A band gap of 4.111 eV, to within 0.100 eV, is the aim of a search among 14 crystals of space group Cm. Candidates are calculated one at a time with SCAN in VASP 6.6.1. The crystal structures had been relaxed beforehand with r2SCAN. Known values of the mean atomic mass are given for all candidates in the following table.

```
candidate   mean atomic mass (u)
Al2GaPN2                   30.45
Hf5Se3S                   129.05
Zr2HfMoC4                  63.12
Si9Ge                      32.54
AlGa2Sb3                   88.62
Hf2SnPb3O9                 82.75
TiTa3Nb2C3                 90.28
GaAl3N4                    25.84
SrCaLiPt                   82.43
Ti2SnPb3O9                 65.34
Zr2SnPb3O9                 71.12
B6AsN5                     17.48
Nb2SnPb3O9                 71.34
Pt3IrSi4                  111.22
```

Earlier results for crystals of space group Cm show that a higher mean atomic mass mostly goes with a smaller band gap. This is used to guide the choice. Zr2SnPb3O9 is calculated first and yields 3.365 eV. This is too low, so a crystal with a lower mean atomic mass is taken next: Zr2HfMoC4, with 63.12 u. It gives 0.000 eV. For Zr2HfMoC4, the value departs from the target against expectation. Evidently more than the mean atomic mass matters, and further candidates are calculated. As the value is too low, GaAl3N4 is calculated next, its mean atomic mass being lower at 25.84 u. The result is 4.071 eV. The target value of 4.111 eV is reached with this crystal, after three runs in total.